Searching among sheets that contain tellurium for a given electron affinity

The question addressed here is which of 8 sheets that contain tellurium has an electron affinity of 4.213 eV, within 0.010 eV. The electron affinity is calculated with vdW-DF-C09 in SIESTA 5.4.2 for one candidate at a time. As a starting point, the table below collects the mean nearest-neighbour distance of each candidate, as obtained in earlier calculations.

```
candidate          form  mean nearest-neighbour distance (Å)
GeBi2Te4       2 layers                                3.045
PbBi2Te4   single layer                                3.134
GeTe       single layer                                2.753
Bi2Te3     single layer                                3.105
BiSbTe3    single layer                                3.059
MoTe2          3 layers                                2.741
SnBi2Te4   single layer                                3.107
SrBi2Te4   single layer                                3.157
```

Previous results for sheets that contain tellurium suggest a common trend: where the mean nearest-neighbour distance is larger, the electron affinity is mostly larger as well, and the search draws on this.

The search opens with SnBi2Te4, for which the electron affinity comes to 4.290 eV. The result lies above the target, so the next candidate should have a smaller mean nearest-neighbour distance. This is BiSbTe3, whose mean nearest-neighbour distance is 3.059 Å, and it yields 4.286 eV. Because the value exceeds the target, GeBi2Te4 is tried next, since its mean nearest-neighbour distance of 3.045 Å is smaller. It returns 4.214 eV. This is accordingly the crystal that the search set out to find.